Calculations with LDA, performed in GPAW, are used to determine the thickness of a film with (111) faces at which Cs2GeCl6 (Fm-3m) attains a band gap of 2.322 eV, within 0.020 eV. The setting can take only the values 5.7, 11.4, 17.1 and 22.8 Å, and no others are available for calculation.

The first run, at 22.8 Å, gives 1.937 eV. The value from the first run was too low, and that run already used an extreme setting. So the search can only go one way. 11.4 Å comes next and gives 2.080 eV. The next run continues in the same direction, to 5.7 Å, as the last step did not go far enough. It gives 2.308 eV. This satisfies the tolerance. In total the search comprised three runs.